Among 12 crystals that contain gallium, the target is a band gap of 1.22 eV to within 0.20 eV. Calculations use LAK in VASP and treat one candidate at a time. All calculations used structures relaxed beforehand with PBEsol.

Already available is the mean atomic mass of every candidate, as shown below.

| candidate | mean atomic mass (u) |
|---|---|
| BaGa2H2 (P-3m1) | 56 |
| AlGa2Sb2As (Imm2) | 81 |
| AlGaO3 (R3c) | 29 |
| AlGaIn2N4 (P1) | 48 |
| Ga4Sn3Pb (I-42m) | 105 |
| ScGaN2 (Fd-3m) | 36 |
| Sc3AlGaInN6 (Cm) | 36 |
| GaIn2As3 (I-4m2) | 87 |
| AlGaO3 (C2/m) | 29 |
| MgScGaO4 (R3m) | 29 |
| GaIn3P4 (R3m) | 67 |
| Ga2PN (P3m1) | 46 |

The search draws on a trend seen earlier for crystals that contain gallium: a higher mean atomic mass mostly comes with a smaller band gap. For GaIn2As3, the first candidate, the band gap comes out at 0.70 eV. Since the value is below the target, the next candidate has a lower mean atomic mass: GaIn3P4 at 67 u, giving 1.38 eV. This is the crystal the search was looking for.